# A prescribed gap between filled and empty levels for BN (P6_3/mmc) and the share of B replaced by Ga required to reach it

For BN (P6_3/mmc), the share of B replaced by Ga is sought at which the gap between filled and empty levels amounts to 5.13 eV, with a tolerance of 0.10 eV. Calculations with HSE06 in VASP serve to find it. All calculations were performed on structures that had been relaxed with r2SCAN+rVV10 beforehand. The settings open to calculation are restricted to 0, 3.12, 5.56 and 12.5 %.

The starting point is 0 %, for which 5.53 eV is found. The first run was made at the outermost setting available, and the value it gave lies above the target. Only settings on one side therefore remain, and the next run is made at 5.56 %, which gives 4.86 eV.

From a straight line through the two most recent results, the target is expected at about 3.3 %. At 3.12 %, the closest setting available, 5.13 eV is obtained. The tolerance is thereby met, and no further runs are needed.